### Search among crystals of space group I4/mmm for a specified density

Which of 8 crystals of space group I4/mmm has a density of 3.422 g/cm³ within 0.200 g/cm³? To answer this, candidates were calculated one after another using r2SCAN as implemented in GPAW. For all candidates, the mean atomic mass is available beforehand, as listed below.

| candidate | mean atomic mass (u) |
|---|---|
| SrIn2Si2 | 74.69 |
| AgTeSe2 | 98.35 |
| K2PdH4 | 26.95 |
| Rb2HgF4 | 63.93 |
| TlCu2Se2 | 97.88 |
| Ca2ZnAs2 | 59.08 |
| BaCaPd4Sb4 | 109.01 |
| Na2HgS2 | 62.14 |

Among crystals of space group I4/mmm, a higher mean atomic mass has in earlier results mostly gone with a higher density. The selection of candidates was guided accordingly.

For Na2HgS2, taken first, the result is 3.972 g/cm³.

Being above the target, this result points to a lower mean atomic mass. Ca2ZnAs2, with 59.08 u, was therefore calculated next and gives 3.487 g/cm³.

This is the crystal sought, identified after two runs.